Among 15 crystals that contain oxygen, one with a band gap of 1.08 eV within 0.20 eV is sought. PBEsol+DMFT calculations in w2dynamics 1.1.5 on the bands of Quantum ESPRESSO 7.5, one candidate at a time. Geometries come from a relaxation with HSE06. The calculations assume a paramagnet at 600 K.

Known mean atomic mass of each candidate:

```
candidate   structure  mean atomic mass (u)
Ba2RuBiO6       Fm-3m                 68.07
MgZrTiO5       Cmc2_1                 30.42
TiZnO3            R3c                 32.25
Sr2RuBiO6       Fm-3m                 58.13
NaFeBi2O6          R3                 59.28
BaCaInRuO6      F-43m                 48.93
Ba2ScRuO6       Fm-3m                 51.67
LiNbO3            R3c                 29.57
TiZn2SnO6          R3                 39.33
Ca2RuBiO6       Fm-3m                 48.62
Mg2NiO3          Immm                 25.88
AlCuO2       P6_3/mmc                 30.63
ZrNiO3            R-3                 39.58
ZrCoO3            R-3                 39.63
MnSnO3            R-3                 44.33
```

Among crystals that contain oxygen, those with a higher mean atomic mass have mostly had a smaller band gap in earlier results, which guides the search.

The first candidate, AlCuO2, gives 4.06 eV.

Above the target, so a higher mean atomic mass is tried next. Ba2ScRuO6, at 51.67 u, gives 1.15 eV.

Close enough to 1.08 eV, so this is the crystal sought.